### Screening films with (11-20) faces that contain ruthenium by surface energy

The task is to find which of 12 films with (11-20) faces that contain ruthenium has a surface energy of 2.626 J/m², within 0.070 J/m². We calculate the surface energy for one candidate at a time with MACE-MPA-0 in MACE. The table below lists the mean nearest-neighbour distance of each candidate, taken from earlier calculations.

\begin{tabular}{lrrr}
\hline
candidate & crystal structure & film & mean nearest-neighbour distance (Å) \\
\hline
BaRu2O6(11-20) & P-31m & 5.3 Å & 1.93 \\
Al4CuRu(11-20) & R-3m & 6.1 Å & 2.48 \\
IrRu(11-20) & WC type & 5.5 Å & 2.61 \\
PdRuSi4(11-20) & R-3m & 8.1 Å & 2.44 \\
RuBiO3(11-20) & R3c & 8.7 Å & 2.07 \\
NiRuSi4(11-20) & R-3m & 7.7 Å & 2.34 \\
RhRu(11-20) & R-3m & 6.7 Å & 2.62 \\
NiRu(11-20) & R-3m & 7.9 Å & 2.52 \\
NiRu2(11-20) & P-3m1 & 5.3 Å & 2.48 \\
TaRu(11-20) & R-3m & 7.3 Å & 2.62 \\
ZrRuN2(11-20) & R-3m & 8.2 Å & 2.10 \\
CoNiRu(11-20) & P3m1 & 3.8 Å & 2.40 \\
\hline
\end{tabular}

Among films with (11-20) faces that contain ruthenium, a larger mean nearest-neighbour distance mostly goes with a higher surface energy, according to earlier results. That helps us decide which candidate to try.

We start with Al4CuRu(11-20), which gives 1.146 J/m². The value is below the target, so we go to a larger mean nearest-neighbour distance. RhRu(11-20), with 2.62 Å, gives 2.646 J/m². This is the crystal we were looking for, so the search stops here.